# Which crystal fits? A target density among crystals that contain oxygen

The task is to find a crystal among 15 crystals that contain oxygen whose density is 6.03 g/cm³. A deviation of 0.20 g/cm³ is allowed. We calculate one candidate after another with MACE-MPA-0 in MACE.

The following table gives the known mean atomic mass of every candidate.

```
candidate,structure,mean atomic mass (u)
CaPbO2,P-6m2,70
Zn6HgO7,C2/m,50
MnMoO4,P2/c,36
Ba3HfNb2O9,P4/mmm,61
CaLu2CrO6,R-3,54
Al4AsPO3,P-6m2,29
La2TiAl3O9,Cmmm,37
Mg2Zn3CdO6,Cm,38
NaCeO2,I4_1/amd,49
Ba4ZnCu2HgO8,I4/mmm,67
MgCO3,R-3c,17
YGaO3,R-3c,41
TiSi2Ge4SnO16,Pmm2,32
ZrSn3O8,P2,48
Li4ZrTiO6,C2,22
```

Earlier data on crystals that contain oxygen help here. In these, the density is mostly higher where the mean atomic mass is higher. This tells us which candidate to try. The first candidate is La2TiAl3O9. Its density comes out as 5.74 g/cm³. The result is below the target. The next candidate should have a higher mean atomic mass. We take Mg2Zn3CdO6, whose mean atomic mass is 38 u. It gives 4.83 g/cm³. The value for Mg2Zn3CdO6 is further from the target than before. The mean atomic mass alone does not decide the outcome. We keep searching. We are below the target. Next is Zn6HgO7, with a higher mean atomic mass of 50 u. Its result is 7.40 g/cm³. A straight line through the last two results puts the target at a mean atomic mass of about 44 u. Of the remaining candidates, YGaO3 comes nearest, with 41 u. It gives 6.03 g/cm³. This is the crystal we were looking for. The search stops here.